### Which pressure brings the minimum optical phonon frequency of PdTe2 (CdI2 type) to its target value

For PdTe2 (CdI2 type) we set out to find the pressure at which its minimum optical phonon frequency reaches 86.97 cm⁻¹, within 1.00 cm⁻¹, by calculation with MACE-MPA-0 in MACE 0.3.16. Only the settings 0, 1.5, 3 and 6 GPa were available for runs, and no values between them have been computed.

Our starting point was 0 GPa, where the calculation gave 63.95 cm⁻¹.
After the first run, made at an extreme of the range, came out too low, the direction of the search was fixed, and the following run at 3 GPa produced 73.89 cm⁻¹.
A straight line through the last two runs reaches the target at about 6.9 GPa. The nearest available setting is 6 GPa, and the run there gave 86.79 cm⁻¹.
This lies within the tolerance, so the search ended here after three runs.